You wanted to know what pressure brings the density of CsLiAu2Cl6 (I-4m2) to 4.92 g/cm³, give or take 0.05 g/cm³. I ran r2SCAN calculations in GPAW 26.7.0 to find out. We can run at 0, 1.5, 3 and 4.5 GPa, but not at anything in between or beyond those.

At 0 GPa, the starting point, the result was 4.27 g/cm³. So far the value had come out too low. As pressure raises the density, the sensible next step was 3 GPa, and that run gave 4.77 g/cm³. Drawing a straight line through the last two results gives about 3.9 GPa for the target. The closest setting I could use was 4.5 GPa, and there the result was 5.01 g/cm³. None of the available settings gets within the tolerance. The target of 4.92 g/cm³ sits between the results for 3 GPa and 4.5 GPa, adjacent settings, and the better of them is 4.5 GPa with 5.01 g/cm³. A linear interpolation suggests the target would be reached at about 3.9 GPa.